We search 9 crystals of space group P-1 for one with a volume per atom of 13.8 Å³, within 0.2 Å³, computing candidates one by one with PBE in SIESTA.

Each candidate's mean atomic mass is known beforehand and given below.

```
candidate,mean atomic mass (u)
Hf4ZnAl2Ga4Ag,101.67
La4Sc3InO12,49.87
TaW12Mo,177.36
CaGe2O5,33.17
TiW2MoSi8,61.35
Hf2TiNbO8,52.15
TaNb2WO8,56.55
VW2MoSi8,61.60
K2AgAuO4,55.88
```

Among crystals of space group P-1, a higher mean atomic mass has mostly gone with a larger volume per atom in earlier results, and the search uses this as a guide. The first candidate is CaGe2O5, with a volume per atom of 11.9 Å³. The value lies below the target. Next is TiW2MoSi8, whose mean atomic mass of 61.35 u is higher, and it gives 13.9 Å³. The search is therefore over: this crystal meets 13.8 Å³.